Search over the share of Zn replaced by Mg for Zn3CdSe4 (P-43m), target band gap 2.55 eV, tolerance 0.05 eV. Method HSE06, program VASP 6.6.1. Structures: relaxed with PBE before these calculations. Runs can be set up at 0, 33.3, 66.7 and 100 %. Intermediate settings are not possible.

At 100 % the first run gives 2.90 eV.

The starting setting was the end of the available range, and its value was too high. The search can move in one direction only. Next: 33.3 %, giving 2.25 eV.

Straight-line estimate: 64 %. Next run at the nearest available setting, 66.7 %. Result 2.55 eV.

That meets the target 2.55 eV within tolerance. Search stopped after three runs.

All runs described above are listed below in the order they were made.

```
share replaced (%)  band gap (eV)
100                          2.90
33.3                         2.25
66.7                         2.55
```